**Which of the crystals of space group P3m1 has the mean nearest-neighbour distance we want?**

Calculations with PBE in CP2K are made one candidate at a time, to find which of 9 crystals of space group P3m1 has a mean nearest-neighbour distance of 1.945 Å, within 0.030 Å. For every candidate, the mean atomic mass is known in advance, as follows.

| candidate | mean atomic mass (u) |
|---|---|
| GaAl3N4 | 26 |
| GaInN2 | 53 |
| TaWN2 | 98 |
| Ga2InBSb4 | 94 |
| AlGa2N3 | 35 |
| HgSiPN | 68 |
| HfTa2NbCo6Ge2 | 94 |
| TiZnBi2 | 133 |
| Si5Ge3 | 45 |

Among crystals of space group P3m1, a higher mean atomic mass has mostly gone together with a larger mean nearest-neighbour distance in earlier results, and that pattern guides the search.

The search starts with GaAl3N4, which gives 1.914 Å. Below the target, then. Next in line is AlGa2N3, chosen for its higher mean atomic mass of 35 u, and it gives 1.937 Å. This crystal fits, and the search ends here.